In this example we want to find the pressure at which the band gap of CO2 (P6_222) comes to 7.037 eV, within 0.020 eV. We answer this with calculations using r2SCAN in VASP. Only 0, 3, 6, 9 and 12 GPa are available as settings for the runs, and any answer must be chosen from among them.

At 0 GPa, the starting point of the search, the result is 6.937 eV.

Since the first run sat at the edge of the available settings and its value was too low, all remaining candidates lie on one side. Of these, 3 GPa comes next, and it gives 7.040 eV. That is close enough to 7.037 eV, so the answer is 3 GPa, where the value is 7.040 eV. Altogether we needed two runs.